Which of the crystals that contain nickel has the wanted density

The task is to find, among 12 crystals that contain nickel, a crystal with a density of 4.3 g/cm³, to within 0.2 g/cm³. Each candidate is calculated separately with EAM in LAMMPS 22 Jul 2025. The following table gives the known mean atomic mass for each candidate.

```
candidate          mean atomic mass (u)
CoNiCu2 (Imm2)                    61.18
Fe2CoNi (R3m)                     57.33
Fe2NiPt5 (I4/mmm)                143.22
Al8CoNi7 (Pmmm)                   42.85
Ni5Pd3 (I4/mmm)                   76.59
AlNiCu3 (Cm)                      55.26
Al8CoNi3 (Pm-3m)                  37.57
Co2Ni2Pt (R3m)                    86.07
Fe7Co5Ni2 (Cmmm)                  57.35
Co2Ni (CdI2 type)                 58.85
Fe2Ni9Pt (Cmmm)                   69.58
Co2NiCu2 (Imm2)                   60.73
```

Earlier results for crystals that contain nickel show that those with a higher mean atomic mass mostly have a higher density. This guides the choice of the next candidate.

For Fe7Co5Ni2, the first candidate, the calculation gives 8.3 g/cm³.

The result exceeds the target. We pick a crystal with a lower mean atomic mass, Al8CoNi3 at 37.57 u, and obtain 4.2 g/cm³.

This crystal meets the target of 4.3 g/cm³, and the search stops here.